**Finding the biaxial strain in the (001) plane that gives HfSiO4 (I4_1/amd) the volume per atom we want**

This example shows how to search for the biaxial strain in the (001) plane that brings the volume per atom of HfSiO4 (I4_1/amd) to 10.84 Å³, within 0.02 Å³. Each run is a PBEsol calculation in Quantum ESPRESSO. We are limited to a fixed set of settings here, namely -1, -0.5, 0, +0.5 and +1 %, so no other values can be chosen.

A first run at 0 % returns 10.76 Å³. With the value currently too low, we can use the fact that stretching a crystal usually gives it more volume. This points us to +1 %, which gives 10.92 Å³.

The last two runs define a straight line, which crosses the target near +0.50 %. The closest setting on offer is +0.5 %. It gives 10.84 Å³. The result is close enough to the target value of 10.84 Å³, so no further runs are needed.